The defect formation energy of indium vacancies in crystals that contain arsenic compared with a target value

We look for a crystal with a defect formation energy of 2.3 eV, allowing 0.1 eV, among 10 indium vacancies in crystals that contain arsenic. One candidate at a time is calculated with PET-OMat-S in UPET 0.3.1.

The table below lists the maximum shift of a host atom of each candidate, taken from earlier calculations.

```
candidate,crystal structure,defect,max. shift of a host atom (Å)
Al2In3As2P3,R3m,"In vacancy (site 1 of 3), cell of 29 atoms",0.40
In7As6P,R3,"In vacancy (site 1 of 3), cell of 27 atoms",0.26
In2SbAs,P3m1,"In vacancy (next to 1 As and 3 Sb), cell of 35 atoms",0.53
In6As5P,Cm,"In vacancy (site 6 of 6), cell of 23 atoms",0.20
AlIn2Sb2As,P3m1,"In vacancy (next to 1 As and 3 Sb), +2% biaxial strain in the (0001) plane, cell of 23 atoms",0.38
Ga2In2AsP3,R3m,"In vacancy (next to 4 P), cell of 31 atoms",0.22
Al3In3As5P,P3m1,"In vacancy (site 1 of 3), cell of 35 atoms",0.15
In6Sb5As,P3m1,"In vacancy (site 1 of 6), cell of 35 atoms",0.48
GaIn2SbAs2,P3m1,"In vacancy (next to 3 As and 1 Sb), cell of 23 atoms",0.42
GaIn4As5,R3m,"In vacancy (site 2 of 4), cell of 29 atoms",0.36
```

To choose among the candidates, we use what earlier results for indium vacancies in crystals that contain arsenic show: a larger maximum shift of a host atom mostly comes with a lower defect formation energy.

1. The first candidate is the In vacancy in Al3In3As5P, with a defect formation energy of 3.9 eV.
2. The value is too high. A larger maximum shift of a host atom should help, so the In vacancy in In6Sb5As (0.48 Å) is next. Its result is 2.1 eV.
3. Joining the last two results by a straight line, the target falls at a maximum shift of a host atom of roughly 0.44 Å. Among those left, the In vacancy in GaIn2SbAs2 with 0.42 Å is nearest, and its result is 2.3 eV.

At 2.3 eV, the value for the In vacancy in GaIn2SbAs2 is close enough to 2.3 eV, so the search is complete after three runs.